The question was at which pressure the density of KLiNb2O6 (R32) would come to 4.803 g/cm³, with a tolerance of 0.020 g/cm³. Calculations with SevenNet-0 in SevenNet were used to answer it. The available settings were 0, 4, 8 and 16 GPa, and no runs were made at other values.

The first run, at 0 GPa, gave 4.326 g/cm³. The result was too low, and it is known that pressure raises the density. The search therefore moved to 8 GPa, which gave 4.583 g/cm³.

Drawing a straight line through the last two results gave about 14.8 GPa for the target. The run at 16 GPa, the nearest possible setting, gave 4.801 g/cm³. With this result inside the tolerance, the search was complete after three runs.